Dependence of the density of ZrHf2Te2Se4 (P3m1) on biaxial strain in the (0001) plane

At which biaxial strain in the (0001) plane does the density of ZrHf2Te2Se4 (P3m1) equal 6.785 g/cm³, within 0.020 g/cm³? The question is answered by r2SCAN+D3(BJ) calculations in VASP. Results may be obtained at -1, 0, +1 and +2 %, but not at intermediate or other settings.

Starting at 0 %, the calculation gives 6.991 g/cm³. At this stage the result was too high. It is known that stretching a crystal usually lowers its density. Accordingly, the search moved to +1 %, where the calculated value was 6.888 g/cm³.

Drawing a straight line through the two latest results gives about +2.0 % for the target. The run is made at +2 %, the nearest available setting, and yields 6.788 g/cm³. This result lies within the tolerance, and the search ended.